Question: at which pressure does the minimum direct gap of Al4GaBN6 (Cm) reach 3.71 eV, within 0.01 eV? The answer is obtained from PBE+D3 calculations in CP2K 2026.2. Lattice parameters and atomic positions come from an earlier relaxation with PBE. Calculations are available only at 0, 3, 6 and 9 GPa.

The first run, at 0 GPa, gives 3.45 eV. The value from the first run, taken at the outermost setting, was too low. This left one side of the range open, and 3 GPa was tried next, with the result 3.55 eV.

A straight line through the last two runs reaches the target at about 7.8 GPa. The nearest available setting is 9 GPa, which gives 3.71 eV. This satisfies the tolerance for the target value 3.71 eV, and the search ends after three runs.

All runs described above are listed below in the order in which they were carried out.

| pressure (GPa) | minimum direct gap (eV) |
|---|---|
| 0 | 3.45 |
| 3 | 3.55 |
| 9 | 3.71 |